There are 8 crystals with the wurtzite structure to choose from, and the aim is a width of the top valence band of 2.4 eV, within 0.1 eV. Each candidate's width of the top valence band is computed separately at the LDA level in the unnamed code. The mean atomic mass is already known for every candidate and is listed in the following table.

```
candidate  mean atomic mass (u)
ZnS                       48.72
CdSe                      95.69
ZnO                       40.69
AlN                       20.49
GaN                       41.87
SiC                       20.05
CdS                       72.23
BN                        12.41
```

The choice is guided by earlier results for crystals with the wurtzite structure, in which the width of the top valence band is mostly smaller where the mean atomic mass is higher.

The first candidate is CdS, whose width of the top valence band comes out at 1.9 eV.

This is too low, so a crystal with a lower mean atomic mass is taken next: ZnS, whose mean atomic mass is 48.72 u. It gives 2.4 eV.

As the value lies within the tolerance of the target, this crystal is the one sought, found after two runs.